I look among 9 crystals that contain carbon for one with a refractive index at 589 nm with excitons of 1.662, within 0.010. Each candidate is calculated separately with HSE06+BSE in VASP 6.6.1. All calculations start from structures relaxed with another method, rVV10.

For each candidate I already have the mean atomic mass, shown in the table below.

```
candidate,structure,mean atomic mass (u)
SnH9C3I,P2_1/m,21
GeH9C3I,P2_1/m,17
H4CSN2,P2_12_12,10
H3CCl,P2_1/c,10
H3CI,P2_1/c,28
H4CN2O,P2_12_12,8
H3CBr,P2_1/c,19
PbH9C3I,P2_1/m,27
H3CF,P2_1/c,7
```

To pick candidates, I rely on what earlier results show for crystals that contain carbon: those with a higher mean atomic mass mostly have a higher refractive index at 589 nm with excitons.

1. The first candidate is H3CI, and its refractive index at 589 nm with excitons comes out as 1.966.
2. I need a lower value, so I go to a crystal with a lower mean atomic mass. For GeH9C3I, with 17 u, I get 1.846.
3. This is too high, so I take a crystal with a lower mean atomic mass next: H3CCl, whose mean atomic mass is 10 u. It gives 1.666.

So this crystal is the one I wanted, and I stop here.